# Finding the strain along [1-100] under uniaxial stress that gives Si3N4 (P31c) a chosen band gap

We want to find the strain along [1-100] under uniaxial stress at which Si3N4 (P31c) has a band gap of 4.652 eV, give or take 0.005 eV. To do so, we run calculations with PBEsol in the unnamed code. It helps to keep in mind that the calculations cover just -3, -2, -1 and 0 %, and nothing beyond these settings.

We begin at 0 %, which gives 4.551 eV. The first run already used a setting at one end of the available range, and its result came out too low. That leaves only settings on one side to try, so the next run uses -2 %. It gives 4.624 eV. A linear estimate from the last two runs puts the target near -2.8 %. The nearest setting we can use is -3 %, and it yields 4.655 eV. This result is within the tolerance, which brings the search to an end.